A volume per atom of 24.86 Å³, within 0.01 Å³, was sought for NaSn3 (Cu3Au type) by varying the strain along [001] under uniaxial stress. All runs were performed with LDA in CP2K. Calculations can be performed only at the following settings: -2.4, -1.2, 0, +1.2 and +2.4 %.

A first run was made at 0 % and gave 24.93 Å³. The result up to this point was too high. This, together with the fact that stretching a crystal usually gives it more volume, led to -2.4 % being calculated next, and 24.79 Å³ was obtained. A straight line through the last two runs reaches the target at about -1.2 %. The nearest available setting, -1.2 %, gave 24.86 Å³. This result is within the tolerance, so the search was concluded.

The calculations described above are collected in the table that follows, in the order in which they were made.

| strain (%) | volume per atom (Å³) |
|---|---|
| 0 | 24.93 |
| -2.4 | 24.79 |
| -1.2 | 24.86 |